Biaxial strain in the (0001) plane needed for Sc3InN4 (R-3m) to reach a target minimum direct gap

The task was to find the biaxial strain in the (0001) plane at which the minimum direct gap of Sc3InN4 (R-3m) reached 2.196 eV, within 0.010 eV. This was determined with LAK calculations in VASP. All calculations used structures previously relaxed at the PBEsol level. The calculations could be set up at -3, -2, -1 and 0 % and at no other settings.

The starting point was -3 %. The result was 2.013 eV.

Since the first run was already at the limit of the range and gave too low a value, the remaining settings all lay in one direction. -1 % was selected next. Result: 2.193 eV. The result met the target of 2.196 eV within the tolerance, so no further runs were made.